**Screening crystals that contain zirconium for a chosen value of the shear modulus**

The task is to find, among 12 crystals that contain zirconium, a crystal whose shear modulus is 148.47 GPa to within 4.00 GPa. Candidates are computed one by one with PET-OMat-S in UPET.

The formation energy of each candidate is known from earlier calculations and is listed below.

| candidate | formation energy (eV/atom) |
|---|---|
| Zr3HfSi4 (Pm) | -0.909 |
| ZrTaInC (P-6m2) | -0.589 |
| ZrTiC2 (Pmmn) | -0.828 |
| Zr3HfAl4N8 (P-3m1) | -1.199 |
| CaLiZr2Pt12 (I4/mmm) | -0.784 |
| ZrTiSiGe (Pm) | -0.751 |
| ZrNbC (P2/m) | -0.555 |
| ZrHfAl2Ni2 (P-62m) | -0.649 |
| Zr2Ni4PdIrSi8 (Pm) | -0.498 |
| MgZr2In2CdNi4 (Amm2) | -0.268 |
| Zr4Co4BiSb3 (P-43m) | -0.669 |
| ZrPt7Si5Ge3 (Pm) | -0.568 |

For crystals that contain zirconium, previous results suggest that the shear modulus is mostly lower where the formation energy is higher. The choice is guided by this. For the first candidate, ZrTiSiGe, the calculation gives 77.07 GPa. Too low. The next candidate, Zr3HfAl4N8, has a lower formation energy (-1.199 eV/atom) and gives 149.66 GPa. This result is within the tolerance of the target value, so the search stops, having needed two runs.